Among 12 crystals of space group Fm-3m, we look for a maximum zone-centre phonon frequency without LO shift of 479.87 cm⁻¹, within 20.00 cm⁻¹, by computing one candidate at a time with HSE06 in the unnamed code.

We list the mean nearest-neighbour distance of all candidates, taken from earlier calculations, in the table below.

| candidate | mean nearest-neighbour distance (Å) |
|---|---|
| Sr2ScRuO6 | 2.1160 |
| Ba2ZrTaO6 | 2.2104 |
| Mg2Sc6C | 2.4730 |
| Ba2ScRuO6 | 2.1494 |
| Ba2TiTaO6 | 2.1833 |
| HfVF6 | 2.0108 |
| VMo3 | 2.6768 |
| Ba2ScTaO6 | 2.1886 |
| Ca2ScRuO6 | 2.0939 |
| Ba2TaInO6 | 2.1920 |
| Cu7Ge | 2.5919 |
| Ba2LaTaO6 | 2.2419 |

The choice of candidates follows a trend seen in earlier results for crystals of space group Fm-3m. In these, a larger mean nearest-neighbour distance usually comes with a lower maximum zone-centre phonon frequency without LO shift.

For Ba2ScRuO6, the first candidate, the calculation gives 780.72 cm⁻¹. Since the result is too high, the next candidate has a larger mean nearest-neighbour distance. Mg2Sc6C (2.4730 Å) gives 487.17 cm⁻¹. This crystal fulfils the criterion, which concludes the search.